The question here is at which strain along [1-100] under uniaxial stress the volume per atom of MgCdS2 (P3m1) reaches 24.54 Å³, within 0.01 Å³. We answer it with calculations using PET-OMat-S in UPET 0.3.1. Calculations are available only at the following settings: -1, -0.5, 0, +0.5 and +1 %.

At 0 %, the first run gives 24.62 Å³.

Given that the value is too high and that stretching a crystal usually gives it more volume, the appropriate next setting is -1 %. It yields 24.54 Å³. With 24.54 Å³ at -1 %, the target of 24.54 Å³ is met, after two runs.